### Searching crystals of space group P-6m2 for a chosen mean nearest-neighbour distance

Which of 11 crystals of space group P-6m2 has a mean nearest-neighbour distance of 2.2724 Å, within 0.0400 Å? The mean nearest-neighbour distance is calculated with PET-OMat-S in UPET, one candidate at a time.

We already know the mean atomic mass of all candidates. Here it is:

```
candidate,mean atomic mass (u)
Al9CdCoMo,42.51
Co5Ni2SiGe3,59.82
Mn2CoCuGe2,62.94
Ti4TaN5,44.25
Y5GaN6,49.86
CrFeC2,32.97
Rb4CuPBr3,75.12
CsPbHCO3,57.30
Y2MoN2O2,47.68
GaAg6Sn,104.46
Co2AgPd,83.04
```

In earlier results for crystals of space group P-6m2, those with a higher mean atomic mass mostly had a larger mean nearest-neighbour distance. This rule shapes which candidate comes next.

The search opens with Co2AgPd. Its mean nearest-neighbour distance is 2.6422 Å.

This is above the target. A candidate with a lower mean atomic mass should help, and Mn2CoCuGe2 has one, at 62.94 u. Its result is 2.4360 Å.

The last two results define a straight line. It reaches the target at a mean atomic mass of roughly 46.99 u. Y2MoN2O2, at 47.68 u, is the nearest candidate left, and it gives 2.1885 Å.

Drawing a straight line through the last two results suggests a mean atomic mass of about 52.85 u. Next is Y5GaN6, which comes nearest with 49.86 u. It returns 2.2784 Å.

This crystal is the one the search was looking for.